Target for this series: a volume per atom of 14.765 Å³ for Na2HgO2 (I4/mmm), within 0.080 Å³, by adjusting the biaxial strain in the (001) plane. Calculations are done with PBE+D3(BJ) in VASP. No settings other than -4.5, -3, -1.5 and 0 % could be computed in this series.

Starting at -3 %, the calculation yielded 14.596 Å³. Since the value so far is too low and stretching a crystal usually gives it more volume, the search continued with 0 %. This run gave 15.390 Å³. With the target between the values at -3 % and 0 %, the intermediate setting -1.5 % was tried. It gave 14.989 Å³. No available setting gives a result within the tolerance. The two settings on either side of the target of 14.765 Å³ are -3 % and -1.5 %, and the closer of them is -3 %, which gave 14.596 Å³. Linear interpolation between their results indicates a setting of about -2.4 %.